### Finding the thickness of a film with (11-20) faces that gives B2SbAs (R3m) a target mean nearest-neighbour distance

At which thickness of a film with (11-20) faces does the mean nearest-neighbour distance of B2SbAs (R3m) come to 2.0871 Å, within 0.0030 Å? We answer this with calculations using PBEsol in GPAW. The setup permits runs at 3.5, 5.3, 7.1 and 8.9 Å. No intermediate or further settings enter the calculation.

We begin with a run at 5.3 Å. It gives 2.0723 Å. We are below the target and do not yet know the direction, so we probe 3.5 Å. The result is 2.0309 Å. Wrong direction. The next run goes to 7.1 Å, on the opposite side, and returns 2.0828 Å. Since the last step helps but does not reach the target, we move on to 8.9 Å and find 2.0891 Å. With this result inside the tolerance around the target of 2.0871 Å, the search concludes after four runs.